Tuning the density of Sc2AlGaN4 (P3m1) by share of Ga replaced by B

I sought the share of Ga replaced by B at which the density of Sc2AlGaN4 (P3m1) comes to 3.4 g/cm³ with a tolerance of 0.1 g/cm³, running PBEsol calculations in VASP 6.6.1 at several settings. Calculations are available only at the following settings: 0, 33.3, 66.7 and 100 %.

The first run, at 66.7 %, gives 3.7 g/cm³. As the value is too high and its dependence on the setting is not yet known, I made a second run at 0 %. It gives 4.0 g/cm³. The direction was wrong. On the other side, at 100 %, I find 3.4 g/cm³. With this result inside the tolerance, no further runs are needed. The search took three runs.

The table below lists all the runs described above, in the order in which I made them.

| share replaced (%) | density (g/cm³) |
|---|---|
| 66.7 | 3.7 |
| 0 | 4.0 |
| 100 | 3.4 |